## Search among crystals that contain gallium for a target elastic constant C44

The elastic constant C44 was to come to 70 GPa, within 4 GPa, for one of 13 crystals that contain gallium. The candidates were calculated singly with SevenNet-l3i5 in SevenNet 0.13.0.

The candidates, with their formation energy from earlier calculations, were as follows.

| candidate | structure | formation energy (eV/atom) |
|---|---|---|
| Mg2AlGa3O8 | R-3m | -2.336 |
| ScGaO3 | P6_3cm | -2.697 |
| MgGa3Ni4 | R-3m | -0.374 |
| Zr2GaNi8Ag | R3m | -0.418 |
| LaGa2BiO6 | P4/mmm | -1.970 |
| BaSr5GaBiO2 | P4/mmm | -1.419 |
| SrGa2Ge2O8 | P-3 | -2.002 |
| YGaO3 | P6_3/mmc | -2.698 |
| Na3Ga2In3N6 | P-6 | 0.149 |
| Y2AlGaO6 | P-6m2 | -2.962 |
| ScGaO3 | R32 | -2.633 |
| ZnGaCu2 | P4/mmm | -0.089 |
| GaRu3 | P6_3/mmc | 0.020 |

Earlier results for crystals that contain gallium showed that those with a higher formation energy mostly had a lower elastic constant C44. This guided the choice of candidates.

For SrGa2Ge2O8, the first candidate, the elastic constant C44 came out as 24 GPa.

This was too low, so a crystal with a lower formation energy came next: Y2AlGaO6, whose formation energy was -2.962 eV/atom. It gave 110 GPa.

A straight line through the last two results put the target at a formation energy of about -2.515 eV/atom. Of the candidates left, ScGaO3 (R32) came nearest, at -2.633 eV/atom, and gave 67 GPa.

Its result matched 70 GPa within the tolerance, which made it the crystal looked for.